### Candidates among crystals of three elements for a set Debye temperature

The search covers 11 crystals of three elements. The goal is a Debye temperature within 20 K of 319 K, computed with PET-OMat-S in UPET for one candidate after another.

From earlier calculations, the candidates have the following volumes per atom:

| candidate | volume per atom (Å³) |
|---|---|
| NbVC2 (Fd-3m) | 10.250 |
| CoPdPt (P3m1) | 14.178 |
| CaAs2C (R-3m) | 30.922 |
| Ta2NbMo3 (P4/mmm) | 16.874 |
| Ge2SnN4 (R3m) | 11.406 |
| Si8Ge3C5 (Cm) | 13.893 |
| MnPtS2 (C2/m) | 18.101 |
| FeRu2Sn3 (Imma) | 19.575 |
| Al4As3N (Pmm2) | 19.472 |
| Ta6NbC7 (Immm) | 11.253 |
| HfMo2N3 (C2/m) | 10.707 |

In earlier results on crystals of three elements, the Debye temperature was mostly lower for those with a larger volume per atom. This trend guides the choice.

1. For HfMo2N3, the first candidate, the calculated Debye temperature is 609 K.
2. This is too high, so the next candidate has a larger volume per atom: FeRu2Sn3, at 19.575 Å³. It gives 332 K.

That matches the target of 319 K, and the search among the crystals stops here.